Which of 11 films that contain nitrogen has an ionisation energy of 4.86 eV, within 0.09 eV? The ionisation energy is calculated for one candidate at a time with PBEsol in VASP. For each candidate, the band gap from earlier calculations is as follows.

```
candidate          crystal structure                    film  band gap (eV)
AlGaInN3(001)                   P2_1                   4.9 Å           1.31
ZnSiN2(11-20)                   R-3m                   8.5 Å           1.33
ScGaIn2N4(11-20)                   –  7 Å, Ga at the surface           1.36
Sc3AlN4(100)                  I4/mmm                   8.8 Å           0.40
Si2N2O(010)                   Cmc2_1                   5.5 Å           2.62
GaN(10-10)                         –  8 Å, Ga at the surface           1.64
ScAlIn2N4(010)                     –   8 Å, N at the surface           1.19
Ga3As2N(11-20)                  P3m1                   5.6 Å           0.62
B10Sb2P3N5(11-20)                  –  7 Å, Sb at the surface           0.35
ScAlInN3(010)                   Imm2                   6.7 Å           1.51
Ca2BrN(11-20)                   R-3m                   7.3 Å           1.30
```

Candidates are selected according to a trend among films that contain nitrogen: earlier results show that a larger band gap mostly goes with a higher ionisation energy.

ZnSiN2(11-20) is taken first and gives 5.34 eV.

To lower the result, ScAlIn2N4(010), with a smaller band gap of 1.19 eV, is calculated next: 4.92 eV.

This crystal is therefore the one sought, and the search ends.